A maximum zone-centre phonon frequency without LO shift of 230.23 cm⁻¹, within 10.00 cm⁻¹, is sought among 17 crystals of two elements, calculating the candidates one by one with MACE-MPA-0 in MACE 0.3.16. Earlier calculations give the mean nearest-neighbour distance of each candidate, as listed in the table below.

<table>
<tr><th>candidate</th><th>structure</th><th>mean nearest-neighbour distance (Å)</th></tr>
<tr><td>Ir3W</td><td>Cu3Au type</td><td>2.7478</td></tr>
<tr><td>Co11Pd3</td><td>P3m1</td><td>2.4738</td></tr>
<tr><td>Fe3Pd5</td><td>Pm</td><td>2.6235</td></tr>
<tr><td>Ni5Pd2</td><td>Immm</td><td>2.5069</td></tr>
<tr><td>GeSn</td><td>wurtzite</td><td>2.6477</td></tr>
<tr><td>NbGe2</td><td>Pnma</td><td>2.6661</td></tr>
<tr><td>ErLu</td><td>WC type</td><td>3.4291</td></tr>
<tr><td>MnW3</td><td>R-3m</td><td>2.6987</td></tr>
<tr><td>CrRh3</td><td>Cu3Au type</td><td>2.6944</td></tr>
<tr><td>HfRu</td><td>CsCl type</td><td>2.8095</td></tr>
<tr><td>NbC</td><td>rock salt</td><td>2.2511</td></tr>
<tr><td>PbO2</td><td>rutile</td><td>2.2029</td></tr>
<tr><td>Al5Co</td><td>P2/m</td><td>2.6110</td></tr>
<tr><td>Co3Rh</td><td>R-3m</td><td>2.4997</td></tr>
<tr><td>YCd</td><td>CsCl type</td><td>3.2502</td></tr>
<tr><td>Li7Mg</td><td>P-6m2</td><td>3.0401</td></tr>
<tr><td>ZrW2</td><td>cubic Laves</td><td>2.8685</td></tr>
</table>

Since earlier results for crystals of two elements mostly pair a larger mean nearest-neighbour distance with a lower maximum zone-centre phonon frequency without LO shift, the search is steered accordingly.

1. The search starts with GeSn, which gives 190.05 cm⁻¹.
2. This result is too low, so a crystal with a smaller mean nearest-neighbour distance is taken next: Ni5Pd2, with a mean nearest-neighbour distance of 2.5069 Å. It gives 235.09 cm⁻¹.

With this value inside the tolerance, the search is complete after two runs.